From a set of 10 crystals of space group I-42m, a crystal with a formation energy of -0.717 eV/atom, allowing a deviation of 0.100 eV/atom, is to be found. Each candidate is calculated individually in GPAW 26.7.0 at the PBEsol level.

The following table lists the volume per atom of every candidate, as known from earlier calculations.

| candidate | volume per atom (Å³) |
|---|---|
| CdCu2SnSe4 | 24.052 |
| SrHf2PbO6 | 13.686 |
| CdCu2GeSe4 | 22.715 |
| Zn4Te3Se | 26.353 |
| Cd4Te3Se | 32.304 |
| HfTiNb2O8 | 10.422 |
| Hg4Te3Se | 33.089 |
| NaAlHg2S4 | 24.003 |
| Ga2CdPbAs4 | 26.017 |
| LaYSc2O6 | 12.509 |

Earlier results for crystals of space group I-42m show that those with a larger volume per atom mostly have a higher formation energy. This is used to guide the choice of candidates. The first candidate is Hg4Te3Se, for which a formation energy of -0.183 eV/atom is obtained. This result is above the target, so a crystal with a smaller volume per atom is taken next: Cd4Te3Se, whose volume per atom is 32.304 Å³. It gives -0.421 eV/atom. The last result exceeds the target. A candidate with a smaller volume per atom is therefore calculated: Zn4Te3Se (26.353 Å³), which yields -0.459 eV/atom. A smaller volume per atom is sought in the next candidate because the last result lies above the target. This leads to CdCu2SnSe4, with 24.052 Å³, which gives -0.342 eV/atom. The calculation of CdCu2SnSe4 does not follow the rule of thumb, as the result moved away from the target. Other factors besides the volume per atom are thus involved, and the search continues. A smaller volume per atom is sought in the next candidate because the last result lies above the target. This leads to NaAlHg2S4, with 24.003 Å³, which gives -0.710 eV/atom. The target is thereby met within the tolerance, and this crystal is taken as the one looked for.